Volume per atom of BaSrZr2O6 (P4/mmm) as a function of biaxial strain in the (001) plane

Which biaxial strain in the (001) plane gives BaSrZr2O6 (P4/mmm) a volume per atom of 14.734 Å³, within 0.030 Å³? Runs with PBEsol in VASP settle it. Runs are possible only at the following settings: -1.5, -0.75, 0, +0.75 and +1.5 %.

First run: 0 %, result 14.416 Å³.

+1.5 % comes next, because stretching a crystal usually gives it more volume and the value so far is too low. It gives 14.751 Å³.

Close enough to the target. Search finished after two runs.

By interpolation, 14.734 Å³ itself corresponds to about +1.424 %.